The goal was to identify which of 9 crystals that contain niobium has an effective hole mass of 2.4 mₑ to within 0.1 mₑ. For this purpose, the effective hole mass was calculated with PBE in GPAW 26.7.0, one candidate after another. The structures entering the calculations were taken from an earlier relaxation with PBEsol.

For each candidate, the band gap obtained in earlier calculations is given in the table below.

| candidate | band gap (eV) |
|---|---|
| Li4YNbN4 (P2/m) | 1.032 |
| LuScTaNbO8 (P2) | 3.725 |
| Nb2O5 (C2/m) | 2.175 |
| YNbO4 (Cmmm) | 2.342 |
| Sr2NbGaN4 (P4mm) | 0.365 |
| NbInO4 (Cmmm) | 2.098 |
| Li4LaNbN4 (P2/m) | 0.962 |
| Na2TaNbO6 (P4/m) | 1.993 |
| NbBiO4 (Cmmm) | 1.340 |

For crystals that contain niobium, a larger band gap has mostly been found alongside a larger effective hole mass in earlier results, which informed the order in which candidates were examined.

The first candidate, Sr2NbGaN4, gives an effective hole mass of 0.7 mₑ. This is below the target, so we turned to a crystal with a larger band gap, namely YNbO4 (2.342 eV), which gives 2.3 mₑ. The crystal thus meets the target of 2.4 mₑ within the tolerance and is the one the search was aimed at.